### Finding the share of Br replaced by I that gives K2PtBr4 (P4/mmm) a set Debye temperature

At which share of Br replaced by I does the Debye temperature of K2PtBr4 (P4/mmm) come to 122.39 K, within 0.90 K? We find out with PBEsol in VASP. Only a fixed set of settings is available: 25, 50, 75 and 100 %.

We start at 75 %. The result is 109.48 K. The result lies too low. A single run cannot show the trend. We test 100 % and get 104.27 K. Fit a straight line to the last two points. It predicts the target at about 13 %. At 25 %, the nearest setting, we obtain 122.46 K. The result is within the tolerance, so no further run is needed.